## Density of Cd3HgTe4 (P-43m) as a function of biaxial strain in the (001) plane

At what biaxial strain in the (001) plane is the density of Cd3HgTe4 (P-43m) equal to 6.356 g/cm³, within 0.009 g/cm³? Stillinger-Weber calculations in LAMMPS give the answer. The available settings are -1, 0, +1 and +2 %, and no others can be run.

First run: -1 %, result 6.477 g/cm³. 0 % comes next, because stretching a crystal usually lowers its density and the value so far is too high. It gives 6.416 g/cm³. A straight line through the last two runs reaches the target at about +1.0 %. The nearest available setting is +1 %, which gives 6.358 g/cm³. This is within the tolerance of the target, so the search ends.